## Tuning the lattice parameter a of BaTaTe3 (P6_3/mmc) by pressure

At which pressure does BaTaTe3 (P6_3/mmc) have a lattice parameter a of 7.449 Å, to within 0.010 Å? We address this with PBEsol calculations in VASP. The set of possible settings was limited to 0, 1.5, 3 and 4.5 GPa.

The first run, at 0 GPa, gives 7.673 Å.

The result so far is too high. It is known that pressure usually shortens the lattice parameters. The next run therefore uses 1.5 GPa. It gives 7.586 Å.

A straight line through the last two runs reaches the target at about 3.9 GPa. The nearest available setting is 4.5 GPa. It gives 7.451 Å.

The tolerance is met, and the search stops after three runs.